For Hf3GeO8 (Cmmm), we look for the pressure at which the change in volume per atom equals -3.18 % within a tolerance of 0.20 %. The answer is found by running PBEsol calculations in VASP at several settings. Runs can be carried out at 3, 6, 9 and 12 GPa and at no other settings.

At 12 GPa, the starting point, the calculation yields -4.21 %. The search began at one end of the settings, where the result turned out too low. Only one direction was left open after that, and the following run, at 6 GPa, gave -2.23 %.

From a straight line through the previous two points, the target should lie at about 8.9 GPa. The run at 9 GPa, the closest setting available, returns -3.25 %. With this the search was complete, since the result is within the tolerance.